This section searches 11 crystals that contain sulfur for a Fermi velocity of 2.4 ×10⁵ m/s, with a tolerance of 0.2 ×10⁵ m/s. The Fermi velocity is calculated for each candidate in turn, with LDA (VWN) in FLEUR. Structural relaxation was done beforehand with rev-vdW-DF2, a different method from that of the calculations themselves. The table below gives the mean atomic mass of every candidate, which is known in advance.

| candidate | structure | mean atomic mass (u) |
|---|---|---|
| NbS2 | R-3m | 52 |
| ZnSnS2 | P4mm | 62 |
| CuPbTeS | R3m | 108 |
| NiPtTeS | R3m | 103 |
| BePbTeS | R3m | 94 |
| MnS2 | R-3m | 40 |
| HgS | Cmcm | 116 |
| NiPtS2 | R3m | 79 |
| CdSnS2 | P4mm | 74 |
| ZnPbS2 | P4mm | 84 |
| CrS2 | CdI2 type | 39 |

The choice is guided by a trend seen in earlier results for crystals that contain sulfur: those with a higher mean atomic mass mostly show a higher Fermi velocity. The first candidate is NiPtTeS, with a Fermi velocity of 4.6 ×10⁵ m/s. The result is above the target. The next candidate, NiPtS2, has a lower mean atomic mass of 79 u and gives 4.8 ×10⁵ m/s. With NiPtS2, the value moved the wrong way despite the rule of thumb, showing that the mean atomic mass alone does not decide the outcome. The search continues from here. To bring the value down, a crystal with a lower mean atomic mass is chosen: ZnSnS2, at 62 u. It gives 4.3 ×10⁵ m/s. That is too high, so a crystal with a lower mean atomic mass comes next: CrS2, whose mean atomic mass is 39 u. It gives 2.4 ×10⁵ m/s. That matches the target of 2.4 ×10⁵ m/s, and the search stops with this crystal.